## Finding the pressure that gives LiZnPS4 (I-4) the wanted band gap

For LiZnPS4 (I-4), we look for the pressure at which the band gap comes to 2.429 eV, allowing 0.010 eV either way. We use LDA in GPAW 26.7.0 for each calculation. The crystal structures themselves come from an earlier relaxation with PBEsol, a separate method. We can only run the calculations at the following settings: 0, 1.5, 3 and 4.5 GPa. Values in between are not available.

For a start, we try 0 GPa, which gives 2.501 eV. Here is what we know so far: the first run used the end of the range, and its value is too high. The remaining settings all lie on one side of it. Trying 3 GPa next, we get 2.354 eV.

A linear estimate based on the last two runs points to about 1.5 GPa. At 1.5 GPa, the nearest available setting, the result is 2.427 eV. This result is within the tolerance, and we are done after three runs.